At which biaxial strain in the (11-20) plane does Mg2SeS (R-3m) reach a maximum zone-centre phonon frequency without LO shift of 333.6 cm⁻¹, within 1.0 cm⁻¹? Runs with PBEsol in the unnamed plane-wave code answer this. Runs are possible only at -2.4, -1.2, 0, +1.2 and +2.4 %.

Run 1: 0 %, result 344.1 cm⁻¹. The value is above target. To find the direction, a second run at +2.4 % gives 334.1 cm⁻¹. This is within tolerance of the target, so the search ends.